## Search over strain along [010] under uniaxial stress for a target density of ScTaO4 (Cmmm)

For ScTaO4 (Cmmm), the question is which strain along [010] under uniaxial stress gives a density of 6.685 g/cm³ within 0.010 g/cm³. Each run is a PBEsol calculation in GPAW. Calculations are available only at -2, -1, 0, +1 and +2 %.

First run: 0 %, giving 6.790 g/cm³. So far the value is too high. It is known that stretching a crystal usually lowers its density. Accordingly +2 % is tried next and yields 6.688 g/cm³. The run at +2 % gives 6.688 g/cm³, which meets the target of 6.685 g/cm³.